This exercise looks for a formation energy of -0.9696 eV/atom, within 0.0200 eV/atom, among 9 crystals that contain tungsten. Candidates are run one after the other with PET-MAD-S 1.6+D3(BJ) in UPET.

The table below lists the mean nearest-neighbour distance of each candidate from earlier calculations.

```
candidate   structure  mean nearest-neighbour distance (Å)
WSeS              R3m                                2.449
WMoS4              Cm                                2.403
W2SeS3             Pm                                2.423
W3MoSe2S6        Imm2                                2.424
W3MoTe4Se4       Pmm2                                2.584
W2TeSe3          Imm2                                2.559
WSeS            P-6m2                                2.468
W2Mo2Te5S3         Pm                                2.532
WMoSe4           Pmmn                                2.521
```

The search is guided by earlier results for crystals that contain tungsten: where the mean nearest-neighbour distance is larger, the formation energy is mostly higher too.

The search begins with WSeS (R3m), which gives -0.8167 eV/atom. The value is too high. WMoS4, with a smaller mean nearest-neighbour distance of 2.403 Å, comes next and gives -1.0445 eV/atom. The last two results, joined by a straight line, point to a mean nearest-neighbour distance near 2.418 Å. Running W2SeS3, whose mean nearest-neighbour distance of 2.423 Å is the nearest among those left, gives -0.9192 eV/atom. The earlier results narrow the wanted mean nearest-neighbour distance to the range from 2.403 Å to 2.423 Å. None of the candidates not yet computed lies inside it, so the search stops here. The result closest to -0.9696 eV/atom was that of W2SeS3, -0.9192 eV/atom.